Target: a substitution energy of 3.12 eV, within 0.10 eV, among 13 carbon-doped crystals. Method: PBEsol in VASP 6.6.1, one candidate per run. Before the search starts, the change in volume per atom of the candidates is already available from earlier calculations. The values are collected here.

```
candidate  crystal structure                                                                defect  change in volume (%)
Nb2MoN3                P-6m2                                             C-doped, cell of 24 atoms                 0.238
Si                      C2/m                                             C-doped, cell of 32 atoms                -3.972
GaB2N3                  Imm2                                             C-doped, cell of 30 atoms                 0.761
InN              zinc blende                                             C-doped, cell of 32 atoms                 0.450
SiP2                    Pa-3                                             C-doped, cell of 24 atoms                -3.214
Ni2B                  I4/mcm                                             C-doped, cell of 24 atoms                -0.162
Si2SnN4                   Cc                                             C-doped, cell of 28 atoms                 1.042
BN                  wurtzite  C-doped, −0.75% biaxial strain in the (0001) plane, cell of 36 atoms                 0.458
Zr4O                   Pm-3m                                             C-doped, cell of 35 atoms                 0.698
Mn6Ni16P7              Fm-3m                                             C-doped, cell of 29 atoms                -2.776
WN                   WC type                                             C-doped, cell of 36 atoms                 0.106
YScN2                 P4/mmm                                             C-doped, cell of 32 atoms                 0.652
Zr2HfTiN2               Amm2                                             C-doped, cell of 24 atoms                 0.693
```

The choice of candidates is guided by a trend seen in earlier results for carbon-doped crystals: where the change in volume per atom is larger, the substitution energy is mostly higher as well.

The first candidate is C-doped Si, with a substitution energy of 1.06 eV.

The result lies below the target, which points to a larger change in volume per atom. The next candidate is C-doped Mn6Ni16P7, with -2.776 %, and it gives 2.77 eV.

The value is too low. We move to a larger change in volume per atom and take C-doped Ni2B (-0.162 %), which gives 2.19 eV.

C-doped Ni2B takes the value further from the target, not closer, which shows that the change in volume per atom is only part of the picture. The search carries on. Since the value is too low, the next crystal should have a larger change in volume per atom. The choice is C-doped Si2SnN4, at 1.042 %, and it yields 3.02 eV.

The result for C-doped Si2SnN4, 3.02 eV, meets the target, and the search ends there after four runs.